# TaSiSnC (Pmm2): determination of the pressure that yields a target volume per atom

The pressure at which the volume per atom of TaSiSnC (Pmm2) equals 15.9 Å³ within 0.1 Å³ is sought. Calculations are carried out with PBEsol in VASP. Calculations can be performed only at 0, 2.5, 5, 7.5 and 10 GPa.

The initial setting is 0 GPa, for which the calculation gives 16.5 Å³. The next setting is 2.5 GPa, since the value so far is too high and pressure lowers the volume per atom. The run with 2.5 GPa returns 16.2 Å³. A linear estimate places the target at about 5.0 GPa. Since 5 GPa is the nearest setting available, the next run is made there, with a result of 15.9 Å³. This is within the tolerance around the target of 15.9 Å³, and the search is ended after three runs.